Which pressure gives PdPt3Si2Ge2 (Pm) a lattice parameter a of 5.6568 Å within 0.0040 Å? Runs with PET-OMat-S in UPET 0.3.1 answer this. Runs are possible only at 0, 2, 4 and 8 GPa.

First run at 0 GPa gives 5.6941 Å. The value so far is too high. Since pressure usually shortens the lattice parameters, the next setting is 2 GPa, which gives 5.6753 Å. The last two runs, joined by a straight line, put the target near 4.0 GPa. At 4 GPa, the closest setting available: 5.6564 Å. The search is complete after three runs, as this result lies within tolerance.